The question here is at which strain along [0001] under uniaxial stress the uniaxial stress of Zn3Cd2Se2S3 (R3m) reaches -1.7 GPa, within 0.3 GPa. Calculations with Stillinger-Weber in LAMMPS are used to answer it. Only the settings -3, -1.5, +1.5 and +3 % can be used for the calculations.

We start at +3 %, which gives 3.0 GPa.
The value so far is too high. Since more stretching needs more tensile stress, the next run moves to +1.5 %, which gives 1.6 GPa.
The straight line through the last two points crosses the target at about -2.0 %. Running at -1.5 %, the closest available setting, gives -1.7 GPa.
The value falls within the tolerance of the target, which completes the search in three runs.

The table below lists every run described above, in the order in which they were carried out.

```
strain (%),uniaxial stress (GPa)
3,3.0
1.5,1.6
-1.5,-1.7
```